## Target effective electron mass: a search over crystals of space group Pm

We search 12 crystals of space group Pm for an effective electron mass of 0.43 mₑ, within 0.02 mₑ. Each candidate is calculated in turn with PBEsol in VASP.

Earlier calculations provide the minimum direct gap for all candidates. They are listed here.

| candidate | minimum direct gap (eV) |
|---|---|
| In6AsP5 | 0.4 |
| ZnCd2HgTe4 | 0.3 |
| Si8GeSnC10 | 1.0 |
| K2H2SO | 3.1 |
| Y2Tl2S3O | 1.8 |
| MgZnSn2O4 | 1.6 |
| Mg3Zn5Te8 | 1.5 |
| Al2GaBN4 | 3.7 |
| NaAuH2S2 | 1.1 |
| NaAgH2S2 | 1.6 |
| Au2SeC2SN2 | 2.2 |
| Mg3Zn4CdO8 | 0.9 |

Earlier results for crystals of space group Pm show that those with a larger minimum direct gap mostly have a larger effective electron mass. This guides the choice.

The first candidate is NaAuH2S2. Its effective electron mass comes out at 0.23 mₑ. This is too low. A crystal with a larger minimum direct gap is next: Y2Tl2S3O, with 1.8 eV. It gives 0.65 mₑ. The linear estimate for the minimum direct gap is about 1.4 eV. Mg3Zn5Te8 comes closest among the remaining candidates, at 1.5 eV. Result: 0.11 mₑ. The value is below the target, so we pick a larger minimum direct gap. MgZnSn2O4 has 1.6 eV and gives 0.43 mₑ. That is within the tolerance, so this crystal is the one sought. The search took four runs.